The biaxial strain in the (001) plane is sought at which the band gap of SrCl2 (fluorite) comes to 5.12 eV, to within 0.02 eV. Runs use PBE+D3(BJ) with ABINIT. The entries for this crystal cover 0, +1, +2 and +3 % and no other settings.

The search begins at +1 % with a result of 5.25 eV.

The value is above the target. With one point the direction is unknown, so the next run is at +2 %, giving 5.12 eV. The result meets the target of 5.12 eV within the tolerance. The search is complete.